# Target formation energy in crystals of four elements

The search looks among 12 crystals of four elements for one with a formation energy of -0.780 eV/atom ± 0.090 eV/atom. Candidates are calculated one by one with SevenNet-l3i5 in SevenNet 0.13.0. Values of mean nearest-neighbour distance from earlier calculations are available for all candidates and are shown in the following table.

| candidate | mean nearest-neighbour distance (Å) |
|---|---|
| CaRuSeO2 (P4/mmm) | 2.2561 |
| TiSn3Se2S6 (C2) | 2.5377 |
| Ga6InSb5As2 (R3m) | 2.6119 |
| GaInCu2O5 (P6_3/mmc) | 1.9794 |
| Sc2GaInS6 (P-3m1) | 2.5447 |
| Zr2CoNi3Si4 (C222) | 2.3845 |
| SrZnAlSi2 (P3m1) | 2.6532 |
| Li2MgNb2O7 (I4/mmm) | 2.0452 |
| MgZnSi2O6 (R3) | 1.8316 |
| Zr3HfNbN5 (Imm2) | 2.2584 |
| CoPdBiAs (Pmm2) | 2.5393 |
| Hf2Ti2Si3Ge (Pm) | 2.5467 |

For crystals of four elements, earlier results indicate that the formation energy is mostly higher where the mean nearest-neighbour distance is larger. The choice of candidates follows this trend. First, CaRuSeO2 is calculated. Its formation energy is -1.144 eV/atom. Below target, so the search moves to Zr2CoNi3Si4, with a larger mean nearest-neighbour distance (2.3845 Å), and obtains -0.829 eV/atom. This crystal meets the target of -0.780 eV/atom, and the search stops here.